**The work function of HfB2 (P6/mmm) as a function of thickness of a film with (11-20) faces**

At which thickness of a film with (11-20) faces does HfB2 (P6/mmm) have a work function of 4.29 eV, within 0.01 eV? Calculations with PBEsol in GPAW provide the answer. It is worth keeping in mind that the runs are limited to a fixed set of settings, namely 6.3, 7.8, 9.4 and 10.9 Å.

The first run, at 7.8 Å, gives 4.32 eV. Too high, then. To learn which way to go, a second run is made at 9.4 Å, and it gives 4.35 eV. We moved away from the target, so we turn round and try 6.3 Å, on the other side, which gives 4.29 eV. Since this lies within the tolerance, no further runs are needed. In total the search took three runs.